## Searching point defects in crystals that contain selenium for a target maximum gap near the Fermi level

This part of the data set looks for a crystal among 14 point defects in crystals that contain selenium whose maximum gap near the Fermi level is 1.13 eV, to within 0.04 eV. Candidates are calculated one after the other with PBEsol in VASP 6.6.1.

The following table lists the candidates together with their distance to the site's neighbours, which earlier calculations had already provided.

```
candidate,crystal structure,defect,mean distance to neighbours (Å)
Ag2SnPbSe4,I-4,"In-doped, cell of 32 atoms",2.61
Cd4Se3S,Pm,8.33% As,2.58
CdCu2SiSe4,I-4,"Ag-doped, cell of 32 atoms",2.56
GeSnSe4,I-4,20% Al,2.41
MgSe,wurtzite,"S-doped, cell of 36 atoms",2.47
NbTl3Se2S2,Fmm2,"12.5% P, −2.4% biaxial strain in the (001) plane",2.38
MoSeS,–,"8.33% Cl, sheet",2.46
PtSe2,–,"P-doped, sheet, cell of 36 atoms",2.33
ZnCd3SeS3,Ima2,"Au-doped, cell of 32 atoms",2.48
MnSe,R-3m,"Cl-doped, cell of 28 atoms",2.80
Ag3AsSe4,I-42m,"Hg-doped, cell of 32 atoms",2.66
Sn4Se5S3,Cm,"Br-doped, cell of 24 atoms",2.89
Mg3Pb3SeS5,P3m1,"In-doped, cell of 48 atoms",2.88
MgCd3Se2S2,Cmm2,"Al-doped, cell of 32 atoms",2.37
```

For point defects in crystals that contain selenium, earlier results show that the distance to the site's neighbours and the maximum gap near the Fermi level mostly move in opposite directions, with a larger distance to the site's neighbours usually meaning a smaller maximum gap near the Fermi level. This pattern guided which candidates were tried. Calculating In-doped Ag2SnPbSe4 first yields a maximum gap near the Fermi level of 0.33 eV. That result is too low, so the next candidate is a crystal with a smaller distance to the site's neighbours: Al-doped MgCd3Se2S2, whose distance to the site's neighbours is 2.37 Å. It gives 1.09 eV. This crystal is the one that was looked for, and the search stopped here.